**Screening films with (111) faces for a target surface energy**

We seek a crystal with a surface energy of 0.842 J/m², within 0.030 J/m², among 8 films with (111) faces. Each candidate is calculated in turn with PET-MAD-S 1.6+D3(BJ), using UPET.

For each candidate, earlier calculations provide the mean nearest-neighbour distance. They are summarised below.

```
candidate      crystal structure    film  mean nearest-neighbour distance (Å)
Cs2SnI6(111)               Fm-3m  20.0 Å                               3.1311
Mg2Ge(111)          antifluorite  11.1 Å                               2.7129
Li2S(111)           antifluorite  16.4 Å                               2.4259
SrF2(111)               fluorite  10.0 Å                               2.4827
Cs2SnBr6(111)              Fm-3m  18.7 Å                               2.8801
Ag2O(111)                  Pn-3m   5.4 Å                               2.0611
Li2Te(111)          antifluorite  11.2 Å                               2.7509
CaCl2(111)              fluorite   7.6 Å                               2.8883
```

For films with (111) faces, the surface energy has mostly decreased as the mean nearest-neighbour distance increased in earlier results. The choice of the next candidate follows this pattern.

The calculation begins with Li2S(111) and yields 0.600 J/m².

The result is below the target. Moving to a smaller mean nearest-neighbour distance leads to Ag2O(111), whose mean nearest-neighbour distance is 2.0611 Å. The calculation gives 0.849 J/m².

This is the crystal that was looked for. No further candidate needs to be examined.